Setting the biaxial strain in the (001) plane for a target strain normal to the plane in TaSiC2 (Pm)

We look for the biaxial strain in the (001) plane that gives TaSiC2 (Pm) a strain normal to the plane of 0.908 %, within 0.200 %, using MACE-MPA-0 calculations in MACE 0.3.16. The available runs cover -2, -1, +1 and +2 % and nothing in between.

The search opens at +1 %, where the result is -0.764 %. It is known that a crystal that is stretched in a plane usually gets thinner across it. With the current value too low, the search moves to -1 % and obtains 0.801 %. With the target reached within the tolerance, no further runs are needed. In total the search took two runs.